Among 13 crystals that contain selenium, we look for a volume per atom of 24.5 Å³, within 0.5 Å³, and run PBE+D4 in CP2K on one candidate at a time. Each candidate comes with a known mean atomic mass, listed below.

| candidate | structure | mean atomic mass (u) |
|---|---|---|
| Hg2TeSe | P-4m2 | 151.9 |
| Al2Se3 | R3 | 58.2 |
| BiSe3 | R3m | 111.5 |
| Sb2Te2Se | R3m | 115.5 |
| Li2Se | antifluorite | 31.0 |
| Cd4Se3S | P-43m | 89.8 |
| Hg2SeS | P-4m2 | 128.1 |
| CuSbSeO | R3m | 70.1 |
| ZnCdSe2 | P-4m2 | 83.9 |
| GaSe | P6_3/mmc | 74.3 |
| Bi3Te2Se | P-3m1 | 160.2 |
| ZnIn2Se4 | spinel | 87.3 |
| CdSe | wurtzite | 95.7 |

The search draws on earlier results for crystals that contain selenium, in which the volume per atom is mostly larger where the mean atomic mass is higher. The search starts with Li2Se and yields 17.5 Å³. Too low. The next candidate, ZnIn2Se4, has a higher mean atomic mass (87.3 u) and yields 25.1 Å³. A linear estimate from the last two results suggests a mean atomic mass of about 82.9 u. Among those left, ZnCdSe2 is closest with 83.9 u. Its result is 25.8 Å³. The result for ZnCdSe2 moves away from the target, against the rule of thumb, so the mean atomic mass is not all that counts. The search goes on. Since the value lies above the target, we choose a lower mean atomic mass and calculate GaSe (74.3 u), which gives 24.6 Å³. This crystal is the one the search looks for, so it ends here.